## A chosen ionisation energy sought among films with (10-11) faces

Sought among 11 films with (10-11) faces: an ionisation energy of 6.276 eV, within 0.200 eV. Candidates are calculated one at a time with HSE06 in VASP.

From previous calculations, the candidates have the following band gaps:

```
candidate	crystal structure	film	band gap (eV)
Hf2CN4(10-11)	P-3m1	14.2 Å	3.7
GaSiO3(10-11)	P-31m	10.1 Å	4.8
TiZnO3(10-11)	R-3	16.7 Å	4.6
SrTa2O6(10-11)	P-31m	10.4 Å	5.9
SrMg2As2(10-11)	P-3m1	16.9 Å	2.0
CaSnO3(10-11)	R-3	18.2 Å	3.8
La2O3(10-11)	P-3m1	8.9 Å	2.1
ZnGeO3(10-11)	R-3	16.5 Å	3.6
Sc6TeO12(10-11)	R-3	11.8 Å	4.7
MgGeO3(10-11)	R-3	16.4 Å	4.3
Si(10-11)	P6_3/mmc	4.4 Å, H-capped	2.5
```

In earlier results for films with (10-11) faces, band gaps and ionisation energies mostly rise together: a larger band gap usually means a higher ionisation energy. This guides the choice.

Starting with SrMg2As2(10-11): ionisation energy 4.150 eV. Since the result falls short, the next pick has a larger band gap: Hf2CN4(10-11) at 3.7 eV, yielding 6.244 eV. This crystal is the one looked for, and the search ends here.